This record addresses the following question: at which biaxial strain in the (11-20) plane does the mean nearest-neighbour distance of Si2GeSn (P3m1) reach 2.470 Å, within 0.002 Å? The answer is determined by calculations with r2SCAN in VASP. Results exist for the settings 0, +0.8, +1.6 and +2.4 % only. Intermediate settings were not computed.

At 0 %, the initial calculation yields 2.464 Å.

As stretching a crystal usually moves its atoms apart, and the value obtained so far was too low, the search continued with +0.8 %. The result was 2.475 Å. The search ends without a match. Settings 0 % and +0.8 % are neighbours, and their results bracket 2.470 Å, yet both fall outside the tolerance. Linear interpolation places the target at roughly +0.44 %. The nearest result is that of +0.8 %, namely 2.475 Å.